The biaxial strain in the (100) plane at which NbAlRu2 (P4/mmm) reaches a chosen volume per atom

The question is which biaxial strain in the (100) plane gives NbAlRu2 (P4/mmm) a volume per atom of 14.56 Å³, to within 0.02 Å³, and it is answered by r2SCAN calculations in VASP. Calculations are available only at -1.5, -1, -0.5 and 0 %, so the answer has to be chosen from among these settings.

A first calculation at 0 % yields 14.59 Å³.

As the value we have is too high, we use the fact that stretching a crystal usually gives it more volume to decide where to go next. This points to -0.5 %, for which the calculation gives 14.50 Å³. Since no further setting lies between -0.5 % and 0 %, and neither of their results is within the tolerance of the target, no setting satisfies the condition. The closest is 0 %, which gives 14.59 Å³. Linear interpolation between the two results suggests that 14.56 Å³ would be met at about -0.17 %.